We sought the pressure at which the mean nearest-neighbour distance of Pb2SeS (P4/mmm) reaches 3.004 Å to within 0.003 Å, using r2SCAN calculations in VASP 6.6.1. Runs are available at 0, 1, 2, 3 and 4 GPa and at no other settings.

An initial calculation at 0 GPa returned 3.039 Å.

The value obtained so far was too high. Since pressure usually brings the atoms closer together, the next run used 1 GPa, which gave 3.022 Å.

A straight line through the last two points reaches the target at about 2.1 GPa. The nearest available setting is 2 GPa, which gave 3.005 Å.

The result is within the tolerance, and no further runs were needed. In total the search took three runs.

The table below lists all runs described above in the order in which they were carried out.

| pressure (GPa) | mean nearest-neighbour distance (Å) |
|---|---|
| 0 | 3.039 |
| 1 | 3.022 |
| 2 | 3.005 |